Zr2NbV2Re (C2/m): adjusting the biaxial strain in the (010) plane to match a given in-plane stress

Let us find the biaxial strain in the (010) plane at which Zr2NbV2Re (C2/m) reaches an in-plane stress of -8.877 GPa, to within 0.700 GPa. We try settings one at a time, calculating each with GPAW 26.7.0 at the PBEsol level. Only the settings -3, -1.5, +1.5 and +3 % are open to us, so we work with these.

Run one is at +3 % and yields 6.080 GPa. The current value is too high, and more stretching needs more tensile stress. Both together point to -1.5 % as the next setting. Running it gives -4.019 GPa. The last two runs define a straight line that meets the target at around -3.7 %. At -3 %, the closest setting, we get -8.699 GPa. The result falls within the tolerance, so the search is finished after three runs.